# Locating a chosen elastic constant C11 among crystals of space group Pm-3m that contain oxygen

This search looks for an elastic constant C11 of 120.7 GPa, within 6.0 GPa, among 8 crystals of space group Pm-3m that contain oxygen. Each candidate is calculated in turn with PBEsol in GPAW 26.7.0.

For each candidate, the formation energy is known from previous calculations. These values are shown below.

\begin{tabular}{lr}
\hline
candidate & formation energy (eV/atom) \\
\hline
Ca3ZnO4 & -2.54 \\
Ca3SnO & -1.69 \\
Cd3SnO & -0.15 \\
Ba4Se3O & -1.97 \\
Ba3PbO & -1.42 \\
Sr3PbO & -1.52 \\
Mg3ZnO4 & -2.42 \\
Ca3GeO & -1.61 \\
\hline
\end{tabular}

Earlier results for crystals of space group Pm-3m that contain oxygen show that a higher formation energy mostly goes with a lower elastic constant C11. This trend guides the choice of candidates.

We start with Cd3SnO, which gives 86.9 GPa. The value lies below the target, so we move to a lower formation energy. Ba3PbO has −1.42 eV/atom and gives 74.6 GPa. Contrary to the trend, Ba3PbO takes us further from the target. This shows that the formation energy does not decide everything. We continue. Since the value is below the target, we try Ca3SnO, with a lower formation energy of −1.69 eV/atom. This gives 118.0 GPa. This crystal is therefore the one sought, and the search ends.